Using GPAW 26.7.0 and HSE06@PBE, a series of runs was performed on HfSnO4 (P4/mmm) to locate the pressure at which its band gap equals 2.49 eV within 0.01 eV. All calculations start from structures relaxed with r2SCAN. The available settings are limited to 0, 4, 8 and 12 GPa.

Starting at 0 GPa, the calculation returns 2.39 eV.

The value from the first run, taken at an end of the range, was too low. Since the search cannot go further in that direction, it proceeds to 4 GPa, where the value is 2.49 eV. The tolerance is satisfied with this run, which concludes the search after two runs.